The aim is to find, among 12 crystals of two elements, a crystal whose bulk modulus is 291 GPa within 8 GPa. Each candidate is calculated in turn with PBEsol in the unnamed code. We list the shortest interatomic distance of the candidates in the table below. The values are taken from earlier calculations.

| candidate | structure | shortest distance (Å) |
|---|---|---|
| ScPd | CsCl type | 2.829 |
| YAs | rock salt | 2.874 |
| TiSi2 | Fddd | 2.517 |
| TiOs | CsCl type | 2.651 |
| W2C | P-3m1 | 2.101 |
| BC5 | I-4m2 | 1.519 |
| TiRu | CsCl type | 2.638 |
| Ta2N | P-3m1 | 2.145 |
| WP2 | C2/m | 2.188 |
| InN | zinc blende | 2.160 |
| Cu3Si | P6_3/mmc | 2.513 |
| TaP | P-6m2 | 2.518 |

We rely on a trend found in earlier results for crystals of two elements. A larger shortest interatomic distance there mostly comes with a lower bulk modulus. This trend informs which candidate to try.

Candidate 1 is BC5. Its bulk modulus is 392 GPa. The value lies above the target. The next choice is W2C, with a larger shortest interatomic distance of 2.101 Å. It gives 333 GPa. A straight line through the last two results puts the target at a shortest interatomic distance of about 2.515 Å. Of the remaining candidates, TiSi2 comes nearest, with 2.517 Å. It gives 152 GPa. A linear estimate gives a shortest interatomic distance of about 2.198 Å. Among the remaining candidates, WP2 comes closest at 2.188 Å. It gives 204 GPa. The value lies below the target. The next choice is Ta2N, with a smaller shortest interatomic distance of 2.145 Å. It gives 288 GPa. The crystal therefore meets the target. No further candidates were examined.